This search went through 9 crystals that contain bismuth to find one with a refractive index of 2.46, within 0.03, with the refractive index obtained for each candidate in turn from r2SCAN calculations in the unnamed plane-wave code.

We started from the band gap of the candidates, which earlier calculations had already provided, as given below.

```
candidate       band gap (eV)
B3BiO6 (C2)             4.420
Bi4IBr3O4 (Pm)          2.580
NbBiO4 (P-1)            3.049
Bi4I3BrO4 (Pm)          2.309
BiO2 (C2/c)             1.644
LiBiO3 (R-3)            1.735
LiBiS2 (R-3m)           1.765
AlBiO3 (R3c)            3.451
RbBiF6 (R-3)            3.873
```

The choice of the next candidate followed earlier results for crystals that contain bismuth, in which a larger band gap was mostly accompanied by a lower refractive index. The first candidate was Bi4I3BrO4, whose refractive index came out at 2.55. Because the last result was too high, Bi4IBr3O4, with a larger band gap of 2.580 eV, was calculated next and gave 2.45. This was the crystal we had been looking for, and the search ended there.